Out of 14 crystals of space group P3m1, which has a maximum zone-centre phonon frequency without LO shift of 587 cm⁻¹, within 20 cm⁻¹? I computed candidates one after another with PBE in GPAW. The bulk modulus of every candidate is already known from previous calculations:

```
candidate   bulk modulus (GPa)
InCuTe2                   40.7
GaAlAs2                   65.1
Al3AsP2                   77.2
GaAlSb2                   47.7
MgZnBeTe3                 42.9
Ge3C                      85.5
Al2BSb2As                 63.6
Na3Li3Sb2                 21.9
MoSi3C4                  214.2
Na3Li3As2                 26.9
GaIn2Sb2As                43.5
ZnSiN2                   168.3
SrAlCdSi2                 51.0
Al2SbP                    61.4
```

The choice uses a trend from earlier results for crystals of space group P3m1: where the bulk modulus is higher, the maximum zone-centre phonon frequency without LO shift is mostly higher too.

1. First up: InCuTe2, giving 182 cm⁻¹.
2. Too low. A higher bulk modulus should help, so the next candidate is ZnSiN2, with a bulk modulus of 168.3 GPa. It gives 986 cm⁻¹.
3. A straight line through the last two results puts the target at a bulk modulus of about 105.0 GPa. Closest among those left is Ge3C (85.5 GPa), which gives 598 cm⁻¹.

It matches 587 cm⁻¹, which ends the search after three runs.